There are 10 crystals of space group P4/mmm to choose from. The aim is a maximum atomic spin moment of 0.8 μB, within 0.1 μB. Candidates are calculated one after the other with r2SCAN in the unnamed plane-wave code. The geometries were not relaxed with the same method. They had been relaxed with PBE in advance.

Each candidate's density of states near the Fermi level is available from earlier calculations. These values appear in the table that follows.

| candidate | DOS within 0.2 eV of the Fermi level (states/eV per atom) |
|---|---|
| FeNi | 0.622 |
| MnAl2Co | 0.342 |
| KLaV2O6 | 0.239 |
| CsLiCuF4 | 0.100 |
| YTiAl2O6 | 0.131 |
| Zn2Co6BN | 0.498 |
| Mn2ZnPd | 0.442 |
| Mn6Zn2BN | 0.396 |
| Fe2NiRu | 0.925 |
| CsLiCoF4 | 0.642 |

Earlier results suggest a rule that holds for crystals of space group P4/mmm. Where the density of states near the Fermi level is higher, the maximum atomic spin moment is mostly larger as well. We follow this rule in choosing candidates.

A first calculation, for Zn2Co6BN, gives a maximum atomic spin moment of 1.5 μB.

Too high. We move to a lower density of states near the Fermi level and select MnAl2Co, with 0.342 states/eV per atom. There the value is 2.8 μB.

The rule of thumb fails for MnAl2Co. Its result lies further from the target. So the density of states near the Fermi level is only a partial guide, and the search continues. To lower the result, a crystal with a lower density of states near the Fermi level is selected: CsLiCuF4 (0.100 states/eV per atom). Its calculation yields 0.8 μB.

This is the crystal we were looking for.